We want to find, among 12 crystals of space group C2, a crystal with a longitudinal speed of sound of 7.23 km/s, allowing 0.08 km/s either way. The longitudinal speed of sound is calculated one candidate after another with PET-MAD-S 1.6 in UPET.

For each candidate, the volume per atom has been calculated before, and we gather these values in the table below.

| candidate | volume per atom (Å³) |
|---|---|
| ZnBeGe2As2P2 | 19.96 |
| Ta2Nb2P3N | 14.65 |
| MgZn3Si2Sn2N8 | 11.87 |
| AlGa2In4As7 | 25.89 |
| Al2Cu2TeS3 | 20.32 |
| Ga4P3F3 | 16.96 |
| Ga4As3F3 | 18.74 |
| ZnCdCu4Sn2S8 | 20.54 |
| Ga4N3F3 | 10.74 |
| In2Cu2SeS3 | 21.99 |
| TaNb3P4 | 15.92 |
| Ta3NbP4 | 15.78 |

For crystals of space group C2, earlier results indicate that volume per atom and longitudinal speed of sound mostly run against each other. A larger volume per atom tends to mean a smaller value of longitudinal speed of sound, and we let this steer the search.

For ZnBeGe2As2P2, our first candidate, the result is 5.58 km/s.

The value lies below the target, so the next candidate should have a smaller volume per atom. We take MgZn3Si2Sn2N8, with 11.87 Å³, and obtain 7.23 km/s.

With this result the search ends, since the crystal matches the target of 7.23 km/s.